In this section I try to find which of 14 crystals that contain antimony has a bulk modulus of 90.5 GPa to within 3.0 GPa, calculating the bulk modulus of one candidate after another with SevenNet-0 in SevenNet. The following table summarises the volume per atom of each candidate as known from earlier calculations.

```
candidate        structure  volume per atom (Å³)
VFeSb         half-Heusler                  16.4
Mn2NiCuSb2           P-4m2                  18.2
InSb              wurtzite                  36.6
Al5SbP2N2              R3m                  17.4
Al8SbP7                 Cm                  21.7
Al4B4Sb2AsP5            P1                  17.8
Ga5SbAs4               R3m                  24.9
CuSbSO                 R3m                  18.6
TiFeSb        half-Heusler                  17.2
Na4Ta3SbO12            P-1                  12.0
Ga2In3Sb2As3           R3m                  29.8
Al2Ga5SbAs6            R3m                  24.6
In6SbAs4P               Cm                  30.1
Li3SbO4             I4/mmm                   9.6
```

Since earlier results for crystals that contain antimony show that a larger volume per atom generally comes with a lower bulk modulus, this was used as a guide in the search.

The search begins with Al8SbP7, for which the calculation gives 81.9 GPa. Because the last result is too low, CuSbSO was taken next, as its volume per atom of 18.6 Å³ is smaller, and the calculation gives 49.4 GPa. The value for CuSbSO moved away from the target instead of toward it, so the volume per atom is not the whole story, and further candidates were tried. Because the last result is too low, Na4Ta3SbO12 was taken next, as its volume per atom of 12.0 Å³ is smaller, and the calculation gives 119.9 GPa. A linear estimate from the last two results places the target near a volume per atom of 14.8 Å³. Among the candidates left, VFeSb is closest at 16.4 Å³, and its result is 120.1 GPa. Against the rule of thumb, VFeSb moved the result further from the target, which shows that the volume per atom alone does not decide the outcome, and the search goes on. Since the result is too high, I chose a crystal with a larger volume per atom next, namely Mn2NiCuSb2 (18.2 Å³), and it gives 89.4 GPa. As this falls within the allowed deviation from 90.5 GPa, this crystal is the one that was sought, and the search stopped here.